To determine the strain along [0001] under uniaxial stress that gives InAlN2 (P3m1) a minimum direct gap of 0.70 eV (within 0.02 eV), I performed calculations with PBE in GPAW. The available data are limited to the settings -1.5, 0, +1.5 and +3 %.

The first run, at +3 %, gives 0.38 eV. I began at one end of the range of settings, and the result there was too low. All remaining candidates lie on the opposite side, so the second run uses +1.5 %. It gives 0.50 eV. The straight line through the previous two results meets the target near −1.0 %. I chose −1.5 % as the closest setting and obtained 0.71 eV. The search ends at −1.5 % with 0.71 eV, within tolerance of the target, after three runs.